**Search over strain along [1-100] under uniaxial stress for a chosen density of Mo2SeS3 (P3m1)**

This search determined the strain along [1-100] under uniaxial stress at which the density of Mo2SeS3 (P3m1) equalled 5.575 g/cm³ within 0.006 g/cm³, using PBE+D3(BJ) in GPAW. The available settings were limited to 0, +1.2, +2.4 and +3.6 %, and no runs were made at other values.

Starting at 0 %, the calculation returned 5.700 g/cm³.

The value so far was too high. Since stretching a crystal usually lowers its density, the next run used +2.4 %, which gave 5.614 g/cm³.

The straight line through the two most recent results crossed the target near +3.5 %. At +3.6 %, the nearest available setting, the result was 5.572 g/cm³.

This was within the tolerance, and the search ended.